This search fixes the biaxial strain in the (0001) plane for which WMoSe2S2 (P-6m2) reaches a band gap of 0.79 eV, give or take 0.02 eV. Calculations: r2SCAN+D3(BJ)-ATM, the unnamed code. The only settings we can calculate are -1, -0.5, 0, +0.5 and +1 %.

The run at 0 % gives 0.91 eV. Above target, direction unknown. Second run at +1 %: 0.69 eV.

The linear estimate from the last two runs points to +0.55 %. We run at +0.5 %, the closest setting we have, and get 0.80 eV. That is within the tolerance. The search takes three runs in total.